# Selection of a crystal by band gap from crystals of space group Cm

This search looked for a crystal among 11 crystals of space group Cm whose band gap came to 2.7 eV within 0.1 eV, calculating each candidate in turn with HSE06 in VASP. The following table gives the volume per atom of the candidates, as found in earlier calculations.

```
candidate    volume per atom (Å³)
Cd4TeSeS2                  28.683
InBiO3                     16.412
Mg5TeSeS3                  19.768
Ge2Bi2Se5                  28.014
ZnIn2SeS3                  25.095
Cu2HgSnSeS3                22.358
GaBiO3                     13.180
LaLu3Y2O9                  13.828
Ga4Te2Se3S                 28.714
Al4GaAsP4                  20.900
AlBiO3                     11.939
```

In earlier results for crystals of space group Cm, those with a larger volume per atom had mostly shown a smaller band gap. The candidates were selected on this basis. The search started with LaLu3Y2O9, for which the result was 5.4 eV. Since the value was above the target, the search moved to a larger volume per atom with ZnIn2SeS3, at 25.095 Å³, which gave 2.3 eV. A linear estimate from the last two results placed the target near a volume per atom of 23.641 Å³. The closest remaining candidate was Cu2HgSnSeS3, at 22.358 Å³, which gave 0.8 eV. The result for Cu2HgSnSeS3 moved away from the target, against the rule of thumb, so the volume per atom was not all that counted. The search went on. Since the value was below the target, the search moved to a smaller volume per atom with InBiO3, at 16.412 Å³, which gave 3.7 eV. A linear estimate through the last two results suggested a volume per atom near 18.462 Å³. The nearest remaining candidate, Mg5TeSeS3 at 19.768 Å³, yielded 2.7 eV. The search ended with Mg5TeSeS3, whose result of 2.7 eV met the target. In total, five runs were made.